## Selection by minimum direct gap within a set of crystals that contain selenium

The question is which of 11 crystals that contain selenium has a minimum direct gap of 0.393 eV, within 0.050 eV. The minimum direct gap is calculated one candidate at a time with PBE+D3(BJ) in CP2K.

Each candidate's mean atomic mass is already known. The table below shows these values.

```
candidate     structure  mean atomic mass (u)
Na4SrSe2F2       P4/mmm                 41.72
Bi2TeSeS            R3m                131.32
MgInSe2I           P2/m                 84.79
ZnSe             P6_222                 72.18
CdSe             P3_221                 95.69
CdSe        zinc blende                 95.69
Zn3SeS2            P3m1                 56.54
Ag2SnPbSe4          I-4                107.19
In2CdSe4          I-42m                 93.99
In2CdSe4            I-4                 93.99
GaInTeSe             Cm                 97.78
```

Earlier results indicate a rule for crystals that contain selenium. Those with a higher mean atomic mass mostly show a smaller minimum direct gap. The search relies on this rule. The first candidate is Zn3SeS2. Its minimum direct gap comes out as 1.485 eV. The value is above the target. The next candidate needs a higher mean atomic mass. Ag2SnPbSe4 has 107.19 u and gives 1.042 eV. The result exceeds the target. So we choose Bi2TeSeS, whose mean atomic mass is higher at 131.32 u. Its result is 0.199 eV. After three runs, the screening stops without a suitable crystal. The wanted mean atomic mass should lie between 107.19 u and 131.32 u, given the results and the rule that guided the search. No candidate left to try falls inside this window. The nearest value came from Bi2TeSeS, with 0.199 eV.